Which of 9 crystals of two elements has a maximum zone-centre phonon frequency without LO shift of 254 cm⁻¹, within 10 cm⁻¹? We calculate the maximum zone-centre phonon frequency without LO shift for one candidate at a time, with PBE in SIESTA 5.4.2. The bulk modulus of every candidate is known from earlier calculations. Here they are.

| candidate | bulk modulus (GPa) |
|---|---|
| WN (WC type) | 377.5 |
| SiPb3 (P6_3mc) | 30.5 |
| TiNi (CsCl type) | 173.8 |
| AlP (zinc blende) | 80.6 |
| TiC (rock salt) | 251.7 |
| Zn3Au (R-3m) | 103.4 |
| HgSb4 (P2_1/c) | 21.2 |
| NbV (CsCl type) | 175.3 |
| CuIr (WC type) | 231.4 |

The bulk modulus helps us here. In earlier results for crystals of two elements, crystals with a higher bulk modulus mostly also had a higher maximum zone-centre phonon frequency without LO shift. The search begins with TiNi, which gives 214 cm⁻¹. Too low. We need a higher bulk modulus, so we take CuIr (231.4 GPa). It gives 251 cm⁻¹. With this crystal the search is complete.